The aim was to find the biaxial strain in the (110) plane at which the mean nearest-neighbour distance of MgZnO2 (P-4m2) reached 1.9697 Å, within 0.0004 Å. Each run was a PBE+D3(BJ) calculation in VASP 6.6.1. No runs were possible at settings other than -2.4, -1.6, -0.8 and 0 %.

The first calculation was done at 0 % and gave 1.9749 Å. The last value was too high. The next setting, -1.6 %, was taken from the side indicated by the fact that stretching a crystal usually moves its atoms apart, and the run gave 1.9694 Å. That value was close enough to 1.9697 Å, and the search stopped there, having taken two runs.